## Finding the uniaxial strain along x that gives MoP (P-6m2) a chosen volume per atom

Which uniaxial strain along x gives MoP (P-6m2) a volume per atom of 14.56 Å³? A result within 0.04 Å³ counts as a hit. Runs are made with PBE in the unnamed plane-wave code. Settings in between cannot be run. The allowed settings are -1.94, -0.93, 0 and +3.03 %.

We begin with -0.93 %. This gives 14.40 Å³. The result so far is too low. We know that stretching a crystal usually gives it more volume. So the next run uses +3.03 %. It gives 14.98 Å³. By a straight line through the last two points, the target lies at about +0.16 %. We run at 0 %, the nearest setting. This gives 14.54 Å³. The result agrees with 14.56 Å³ within the tolerance. The search ends after three runs.

The following table summarizes each run from the steps above. Rows appear in the order of the calculations.

```
strain (%)  volume per atom (Å³)
-0.93                      14.40
3.03                       14.98
0                          14.54
```